The transverse speed of sound of Si2N2O (Cmc2_1) is to be brought to 5.443 km/s, within 0.020 km/s. The required pressure is found by runs with PET-OMAD-S, done in UPET 0.3.1. The runs are limited to 0, 4, 8 and 12 GPa.

First, 8 GPa is tried. It gives 5.500 km/s. This is too high. From one run, the direction is not known. So a second run is made at 4 GPa. It gives 5.586 km/s. A straight line through the last two results points to about 10.7 GPa. The closest available setting, 12 GPa, gives 5.442 km/s. The result is close enough to 5.443 km/s, and the search is complete.